Among 15 carbon-doped crystals that contain nitrogen, we look for one with a substitution energy of -0.5 eV within 0.1 eV. PBE calculations in the unnamed code handle one candidate after the other.

Earlier calculations give the change in volume per atom of each candidate, listed below.

| candidate | crystal structure | defect | change in volume (%) |
|---|---|---|---|
| Hf3ZnN | Cmcm | C-doped, cell of 30 atoms | 0.565 |
| TaW2Mo2N5 | P3m1 | C-doped, cell of 40 atoms | 0.037 |
| La2PN | R-3m | C-doped, +1% biaxial strain in the (0001) plane, cell of 28 atoms | 0.510 |
| Al2Ga2AsPN2 | P2 | C-doped, cell of 32 atoms | -3.309 |
| CrMo7N8 | Cm | C-doped, cell of 32 atoms | 0.230 |
| TiPN3 | Amm2 | C-doped, cell of 30 atoms | 1.120 |
| Si3Ge3N8 | P-6 | C-doped, cell of 42 atoms | 0.885 |
| YSc3AlN5 | R3m | C-doped, cell of 30 atoms | 0.745 |
| TaWN2 | Pmm2 | C-doped, cell of 24 atoms | 0.295 |
| Zr4Hf3N7 | C2/m | C-doped, cell of 28 atoms | 0.601 |
| HfGe5N8 | Pm | C-doped, cell of 28 atoms | 1.234 |
| Ti4SN4O | Cm | C-doped, cell of 30 atoms | 1.373 |
| Si2GeN4 | Imma | C-doped, cell of 28 atoms | 1.114 |
| Zr2Hf2N3 | R3m | C-doped, −0.8% biaxial strain in the (0001) plane, cell of 28 atoms | 0.185 |
| InN | wurtzite | C-doped, cell of 36 atoms | 0.477 |

Earlier results for carbon-doped crystals that contain nitrogen show that those with a larger change in volume per atom mostly have a higher substitution energy. This guides the choice among the candidates.

1. We start with C-doped Zr2Hf2N3, whose substitution energy comes out as 1.5 eV.
2. To bring the value down, the next candidate is C-doped TaW2Mo2N5, with a smaller change in volume per atom of 0.037 %. It gives -0.5 eV.

This crystal meets the target, and the search ends.